## Finding the thickness of a film with (11-20) faces that gives BeTe (wurtzite) the wanted ionisation energy

The target was an ionisation energy of 5.7 eV for BeTe (wurtzite), with a tolerance of 0.1 eV, and the setting to find was the thickness of a film with (11-20) faces. All runs used PBEsol in SIESTA 5.4.2. Before these runs, the structures had already been relaxed with PBE. The calculations could only be run at 4, 8, 12 and 16 Å.

My first run was at 16 Å. It gave 5.4 eV.

The result from the first run, made at an end setting, was too low. Because no setting existed past that end, the search could only continue in one direction, and 12 Å gave 5.5 eV.

Still not far enough, though the direction was right, so I continued to 4 Å. That gave 6.0 eV.

The target lay between the results at 4 Å and 12 Å, so the next run was at 8 Å, between the two. It gave 5.7 eV.

That matched the target of 5.7 eV within the tolerance, so I stopped.

The table below lists every run from above, in the order it was made.

| thickness (Å) | ionisation energy (eV) |
|---|---|
| 16 | 5.4 |
| 12 | 5.5 |
| 4 | 6.0 |
| 8 | 5.7 |